**Searching films that contain arsenic for a target ionisation energy**

I ask which of 14 films that contain arsenic has an ionisation energy of 4.877 eV, within 0.030 eV, and calculate the ionisation energy one candidate at a time with PBEsol in the unnamed plane-wave code.

Earlier calculations give the mean nearest-neighbour distance for each candidate, as summarised below.

\begin{tabular}{lrrr}
\hline
candidate & crystal structure & film & mean nearest-neighbour distance (Å) \\
\hline
Ga3In2As5(100) & I-4m2 & 6.2 Å & 2.499 \\
Cd2As3I(001) & C2/c & 11.7 Å & 2.602 \\
Al2InAs2P(100) & I-4m2 & 6.1 Å & 2.444 \\
Ga2InSb2As(11-20) & P3m1 & 6.5 Å & 2.593 \\
In5AsP3N(010) & Imm2 & 6.1 Å & 2.428 \\
La5As4P(100) & Immm & 8.6 Å & 2.891 \\
Al2GaInSbAs3(010) & Cm & 6.2 Å & 2.493 \\
Al4Sb3As(11-20) & R3m & 10.7 Å & 2.572 \\
Ga2SbAs(11-20) & – & 8 Å, As at the surface & 2.491 \\
In3AsP2(11-20) & P3m1 & 6.3 Å & 2.547 \\
Al2GaAs3(11-20) & P3m1 & 8.0 Å & 2.434 \\
Al5SbAs3P(11-20) & R3m & 4.0 Å & 2.395 \\
GaIn3AsN3(11-20) & P3m1 & 3.6 Å & 2.044 \\
In2AsN(11-20) & P3m1 & 3.9 Å & 2.183 \\
\hline
\end{tabular}

Earlier results for films that contain arsenic show that those with a larger mean nearest-neighbour distance mostly have a lower ionisation energy. I use this trend to guide the choice of the next candidate.

I start with Al2GaAs3(11-20), whose ionisation energy comes out as 5.257 eV. The value lies above the target, so I select Al4Sb3As(11-20), with a larger mean nearest-neighbour distance of 2.572 Å. I find 4.947 eV. A straight line through the last two results puts the target at a mean nearest-neighbour distance of about 2.603 Å. Of the remaining candidates, Cd2As3I(001) (2.602 Å) comes closest and gives 4.864 eV. This crystal is the one sought, as its value is close enough to 4.877 eV to meet the tolerance.